Screening films with (010) faces that contain boron by work function

The aim is to find, among 9 films with (010) faces that contain boron, one with a work function of 5.2 eV, give or take 0.1 eV. Candidates are calculated one by one with r2SCAN in the unnamed plane-wave code.

Here is the mean nearest-neighbour distance for each candidate, taken from earlier calculations.

\begin{tabular}{lrrr}
\hline
candidate & crystal structure & film & mean nearest-neighbour distance (Å) \\
\hline
Fe2CoNi3B6(010) & – & 9 Å, Co at the surface & 1.9217 \\
ScNb2VB4(010) & Amm2 & 5.0 Å & 2.0321 \\
FeNiB2(010) & – & 9 Å, Fe at the surface & 1.9174 \\
TiNbB2(010) & Amm2 & 8.2 Å & 2.0486 \\
Ti2BC(010) & P2\_1/m & 9.1 Å & 1.9855 \\
ThWB4(010) & Cmmm & 4.8 Å & 2.0527 \\
Lu2AlGaB8(010) & Amm2 & 4.6 Å & 1.9512 \\
LuRuB4(010) & Pbam & 17.1 Å & 1.9500 \\
ThReB4(010) & Cmmm & 4.8 Å & 2.0352 \\
\hline
\end{tabular}

The choice is guided by a trend seen earlier for films with (010) faces that contain boron: those with a larger mean nearest-neighbour distance tend to have a smaller work function.

1. Candidate one is Ti2BC(010), and it gives 3.8 eV.
2. That is too low, so a crystal with a smaller mean nearest-neighbour distance is next: FeNiB2(010), whose mean nearest-neighbour distance is 1.9174 Å. It gives 5.3 eV.

This is the crystal we were looking for, found after two runs.